Searching films with (10-10) faces for a target surface energy

The aim is to find, among 11 films with (10-10) faces, one with a surface energy of 2.318 J/m², within a tolerance of 0.100 J/m². The calculations use PET-OMAD-S+D3(BJ) in UPET and are done one candidate at a time. Earlier calculations give the mean nearest-neighbour distance for every candidate, as shown in the following table.

```
candidate       crystal structure    film  mean nearest-neighbour distance (Å)
AlN(10-10)               wurtzite   8.1 Å                                 1.82
InCuO2(10-10)                R-3m   3.8 Å                                 1.90
AlInO3(10-10)            P6_3/mmc   8.5 Å                                 1.90
ScGaN2(10-10)                R-3m   3.6 Å                                 1.98
ZnS(10-10)               wurtzite   6.6 Å                                 2.23
InAs(10-10)              wurtzite  14.9 Å                                 2.59
CdS(10-10)               wurtzite  14.3 Å                                 2.47
GaAlN2(10-10)                R-3m   4.3 Å                                 1.84
ZnO(10-10)               wurtzite  11.2 Å                                 1.91
GaAs(10-10)              wurtzite  10.4 Å                                 2.40
Mg2ZnO3(10-10)              P-3m1   7.8 Å                                 1.96
```

The choice is guided by what earlier results show for films with (10-10) faces: where the mean nearest-neighbour distance is larger, the surface energy is mostly lower.

We start with CdS(10-10). Its surface energy is 0.607 J/m². The value lies below the target. The next candidate, ScGaN2(10-10), has a smaller mean nearest-neighbour distance of 1.98 Å and yields 2.308 J/m². The search therefore ends with this crystal.